## A screen of crystals of four elements by density

The task is to find, among 13 crystals of four elements, one with a density of 4.982 g/cm³, to within 0.200 g/cm³. Each candidate is calculated separately with PBE+D3(BJ) in the unnamed plane-wave code.

For all candidates the mean atomic mass is known beforehand. The table below gives it.

| candidate | mean atomic mass (u) |
|---|---|
| NbWMo2Te8 (Pm) | 124.12 |
| Ti2VSe2S4 (P3m1) | 48.10 |
| Zn6Bi3BrCl2 (P31m) | 97.50 |
| YPTe2Se2 (P-6m2) | 88.84 |
| Ti3Si4SnS16 (I-4m2) | 36.98 |
| V2Te2SeS (P3m1) | 78.02 |
| HfPt3Se7S (Pm) | 112.38 |
| Sb4Te2SeS3 (Pm) | 91.74 |
| ReWTe2S2 (P-6m2) | 114.89 |
| W3MoS4O4 (Cm) | 69.98 |
| HfTaSi2O8 (C2/m) | 45.30 |
| ZnHgH3F (Amm2) | 48.00 |
| InBAsN (P-6m2) | 53.64 |

Earlier data on crystals of four elements show a tendency that helps here. Those with a higher mean atomic mass mostly also have a higher density, and the next candidate is chosen accordingly.

We begin with Ti2VSe2S4. Its density comes out as 4.371 g/cm³. The value is too low. A higher mean atomic mass should help, so W3MoS4O4 (69.98 u) is next. Its result is 7.906 g/cm³. A linear estimate through the last two results gives a mean atomic mass of about 51.88 u. Next is InBAsN, with 53.64 u, the closest among the remaining candidates. The result is 4.957 g/cm³. That is within the tolerance of the target, and this crystal is the one we wanted.